We look for a band gap of 0.82 eV, within 0.20 eV, among 10 crystals of space group P3m1. Each candidate is calculated separately. The method is PBE0, the program VASP 6.6.1. The structures used here come from an earlier relaxation with PBEsol.

We start from the mean atomic mass, which is known for all candidates:

```
candidate   mean atomic mass (u)
LaCeO3                        65
GaInSb2                      107
Si5Ge6Sn                      58
Al2CS                         25
LaYO3                         55
In6SbAs4P                     95
MgZn2TeSe2                    73
Ti3GeO8                       29
La2LuYO6                      64
AlInBN3                       32
```

Earlier results hold a useful hint for crystals of space group P3m1. Those with a higher mean atomic mass tend to have a smaller band gap. So the mean atomic mass guides the search. First we calculate La2LuYO6. Its band gap is 5.84 eV. Too high. We need a higher mean atomic mass, so we take GaInSb2 (107 u). It gives 0.69 eV. This crystal meets the target of 0.82 eV. The search ends after two runs.